## Screening crystals of space group Ima2 for a target Young's modulus

Worked exercise: from a list of 10 crystals of space group Ima2, identify one with a Young's modulus of 182.73 GPa, give or take 5.00 GPa. The calculations use PET-OMAD-S in UPET and are done one by one.

The following table lists the volume per atom of the candidates, as found in earlier calculations.

| candidate | volume per atom (Å³) |
|---|---|
| HfMoSi | 16.1 |
| TiSiC2 | 11.6 |
| Al2AsP | 21.6 |
| RhPbBi | 22.1 |
| TiSnN2 | 14.8 |
| GaInSb2 | 31.5 |
| GaAlSb2 | 28.8 |
| ZrHfGa | 19.4 |
| MoSiC2 | 11.5 |
| ZrSnN2 | 17.0 |

Earlier results for crystals of space group Ima2 show that those with a larger volume per atom mostly have a lower Young's modulus. We use this to guide the choice. We begin with ZrSnN2, and its Young's modulus is found to be 69.01 GPa. To bring the value up, we move to TiSiC2, whose volume per atom of 11.6 Å³ is smaller. Its result is 185.57 GPa. That matches the target of 182.73 GPa, so this crystal is the one sought.